Goal: find which of 13 point defects in crystals that contain aluminium has a change in volume per atom of 1.702 %, within 0.080 %. Candidates are calculated one at a time with GFN1-xTB in tblite 0.8.0. The distance to the site's neighbours of each candidate is known from earlier calculations:

| candidate | crystal structure | defect | mean distance to neighbours (Å) |
|---|---|---|---|
| Al3Ga3As4P2 | Cm | 16.7% Hg | 2.685 |
| AlGa4As2P3 | Imm2 | 12.5% Ge | 2.517 |
| Al2Ga3As5 | R3m | P-doped, cell of 30 atoms | 2.445 |
| Al2GaAsP2 | Imm2 | Mg-doped, cell of 30 atoms | 2.508 |
| AlGa3As3P | Cm | 8.33% Ge | 2.597 |
| Al5GaP6 | C222 | 20% Si | 2.296 |
| Al3AsP2 | P3m1 | Ga-doped, cell of 24 atoms | 2.467 |
| Al5GaAs6 | P3m1 | In-doped, cell of 48 atoms | 2.634 |
| AlInAsP | P3m1 | Ga-doped, cell of 36 atoms | 2.481 |
| Al2AsP | Pm | Te-doped, cell of 48 atoms | 2.626 |
| AlInP2 | P3m1 | 25% Zn | 2.537 |
| Al4As3P | Pmm2 | 25% Pb | 2.838 |
| AlGa4InAs2P4 | Cm | Se-doped, cell of 36 atoms | 2.541 |

Among point defects in crystals that contain aluminium, a larger distance to the site's neighbours has mostly gone with a larger change in volume per atom in earlier results, and the choice follows this.

The first calculation, for Ga-doped Al3AsP2, gives 0.324 %. Since the value is too low, we pick AlGa4As2P3 with 12.5% Ge, whose distance to the site's neighbours is larger at 2.517 Å. The result is 1.188 %. The last two results, joined by a straight line, point to a distance to the site's neighbours near 2.547 Å. Among those left, Se-doped AlGa4InAs2P4 at 2.541 Å is closest, and it gives 1.675 %. That matches the target of 1.702 %, so this crystal is the one sought. The search ends after three runs.